Which of the 14 crystals of three elements reaches a band gap of 3.632 eV, within 0.300 eV? To answer this, G0W0@PBEsol calculations in VASP are run for one candidate at a time. The crystal structures had been relaxed with PBE before these calculations.

The following table gives the mean atomic mass of each candidate, which is already known.

```
candidate,structure,mean atomic mass (u)
Mg4Te3S,P-4m2,64
ScAlO3,R32,24
InBN2,P3m1,38
SnPbO3,P4mm,75
TiSiO4,P-42_1m,23
CsAu3O2,P-3m1,126
YTaO4,P-4m2,56
Pb2SeS,R-3m,131
BaTiO3,Amm2,47
MgZn3O4,P3m1,36
Na2BrCl,P4/mmm,40
Na3TaSe4,I-43m,71
Si2CO6,C2,18
SrZrO3,cubic perovskite,45
```

In earlier results for crystals of three elements, the band gap is mostly smaller where the mean atomic mass is higher. This is used to choose the next candidate.

First in line is SrZrO3, whose band gap is 4.994 eV.

The value lies above the target, so the search turns to a higher mean atomic mass and takes Mg4Te3S, at 64 u. This gives 3.191 eV.

Drawing a straight line through the two latest results gives a mean atomic mass of about 59 u. Among the remaining crystals, YTaO4 (56 u) is nearest, with a result of 3.813 eV.

Here the search stops, since this crystal meets the target within the tolerance.